In this example we ask at which strain along [1-100] under uniaxial stress the mean nearest-neighbour distance of Co3RuSi4 (R3) reaches 2.287 Å, within 0.001 Å. We answer the question with calculations using PBEsol in VASP. The calculations can be carried out only at the following settings: -4.5, -3, -1.5 and 0 %.

Our starting point is 0 %, which gives 2.307 Å. The current value is too high. From physics we expect the following: stretching a crystal usually moves its atoms apart. Following this, we continue with -1.5 % and obtain 2.303 Å. The change went the right way but fell short. A further step, to -3 %, yields 2.295 Å. Assuming a straight line through the two most recent points, we expect the target at about -4.5 %. The run at -4.5 %, the nearest available setting, gives 2.287 Å. This is within the tolerance of the target, so the search ends here after four runs.